The question is at which biaxial strain in the (0001) plane the minimum direct gap of MoS2 (R3m) reaches 1.758 eV, within 0.010 eV. Calculations with SCAN in GPAW are used to answer it. Prior to these calculations, all structures had been relaxed using PBE+D3(BJ). Only the settings 0, +0.75, +1.5 and +2.25 % were available for the calculations.

The first run, at 0 %, gave 1.851 eV. Because the first run was made at the extreme setting and its result was too high, the search can proceed in one direction only. The run at +1.5 % followed and gave 1.677 eV. The last two results, joined by a straight line, indicate roughly +0.80 %. At +0.75 %, the closest setting, the result was 1.762 eV. This result falls within the accepted tolerance around the target of 1.758 eV. No further setting was tested.